So for PtPI (single layer), we're looking for the biaxial strain in its plane where the band gap comes out at 0.448 eV, within 0.009 eV. The runs are PBEsol, done in GPAW 26.7.0 with local orbitals. We can't pick any setting we like. We can run at 0, +1, +2 and +4 %, and only there.

Let's begin at 0 %. We get 0.566 eV.

Too high at the extreme setting. So we can drop that end and look only the other way. +2 % is next. The result is 0.454 eV.

0.454 eV at +2 %. That's close enough to 0.448 eV, and we stop after two runs.